# Density of WTeO6 (P6/mmm) as a function of biaxial strain in the (11-20) plane

For WTeO6 (P6/mmm), the biaxial strain in the (11-20) plane that gives a density of 5.84 g/cm³ within 0.02 g/cm³ is determined with PBEsol, using VASP. Runs are possible only at the following settings: -1.2, 0, +1.2 and +2.4 %.

The initial calculation is performed at 0 % and yields 5.73 g/cm³. The value obtained so far is too low. Since stretching a crystal usually lowers its density, −1.2 % was run next, and 5.84 g/cm³ was obtained. With this, 5.84 g/cm³ is reached within the tolerance, and no further setting is tried.